### The ionisation energy of films with (11-20) faces and the search for a target value

The aim is to find which of 13 films with (11-20) faces has an ionisation energy of 5.55 eV, within 0.06 eV. The ionisation energy is calculated for one candidate at a time with SCAN in GPAW. Before these calculations, the structures were relaxed with a different method, PBE.

Earlier calculations give the following values of band gap for the candidates.

| candidate | crystal structure | film | band gap (eV) |
|---|---|---|---|
| AlGa2AsP2(11-20) | P3m1 | 4.0 Å | 2.2 |
| SiGe3(11-20) | P3m1 | 6.0 Å, H-capped | 2.1 |
| AlGa2As2P(11-20) | P3m1 | 10.0 Å | 1.1 |
| CuInS2(11-20) | P3m1 | 5.9 Å | 0.6 |
| GeSn2C(11-20) | P3m1 | 7.9 Å | 0.4 |
| Al3As2P(11-20) | P3m1 | 8.0 Å | 1.5 |
| Si3Sn(11-20) | P3m1 | 4.1 Å, H-capped | 2.9 |
| GaAlP2(11-20) | P3m1 | 7.8 Å | 2.1 |
| CaCuP(11-20) | P6_3/mmc | 6.1 Å | 0.7 |
| Ga2AsP(11-20) | R3m | 8.0 Å | 1.4 |
| TaGaC2(11-20) | R3m | 8.6 Å | 0.8 |
| AlGa2As3(11-20) | P3m1 | 8.1 Å | 1.3 |
| Hg2TeSe(11-20) | P3m1 | 4.6 Å | 1.6 |

The choice was guided by earlier results for films with (11-20) faces, among which those with a larger band gap mostly also have a higher ionisation energy.

We start with AlGa2As3(11-20), which gives an ionisation energy of 5.35 eV.

This is too low, so a crystal with a larger band gap is next: Hg2TeSe(11-20), whose band gap is 1.6 eV. It gives 5.52 eV.

The result matches the target of 5.55 eV within the tolerance, so this crystal is the one sought.